Let's find the biaxial strain in the (001) plane at which the mean nearest-neighbour distance of Cu2ZnSnSe4 (I-4) hits 2.447 Å, within 0.001 Å. We use the unnamed code with r2SCAN for each run. The list of possible settings is short: -2, -1, 0, +1 and +2 %. Nothing outside that list can be run.

We begin at 0 %, which gives 2.440 Å. Here the physics tells us where to go: stretching a crystal usually moves its atoms apart. Our value is too low, so we step to +1 % and get 2.447 Å. Close enough, so no further runs are needed.